The pressure is sought at which the mean nearest-neighbour distance of Al4C3 (R-3m) comes to 1.959 Å, within 0.001 Å. The mean nearest-neighbour distance is calculated with PBEsol in VASP 6.6.1. Runs can be made only at 0, 2, 4 and 8 GPa.

The first run is at 0 GPa and gives 1.966 Å. Result so far: too high. Known relation: pressure usually brings the atoms closer together. Next setting accordingly: 4 GPa. Value: 1.951 Å. By a straight line through the last two points, the target lies at about 1.9 GPa. Next run at 2 GPa, the nearest possible setting, gives 1.958 Å. This is close enough to the target, and the search ends here after three runs.